The shear strain between [001] and [110] needed for a given band gap of SrS (rock salt)

Here I looked for the shear strain between [001] and [110] that gives SrS (rock salt) a band gap of 2.27 eV, allowing a deviation of 0.01 eV. All runs used PBEsol in Quantum ESPRESSO. Keep in mind that we can only run the calculations at 0, +1.5, +3 and +4.5 %, so the answer has to be one of those settings.

A first run at 0 % gives 2.30 eV.

Starting at an extreme setting has a useful consequence here: the value was too high, so every remaining candidate lies on the same side. The next run used +3 % and returned 2.23 eV.

The last two points, joined by a straight line, hit the target at about +1.3 %. The nearest setting to that is +1.5 %, which comes out at 2.27 eV.

That is within the tolerance, so the search stops here.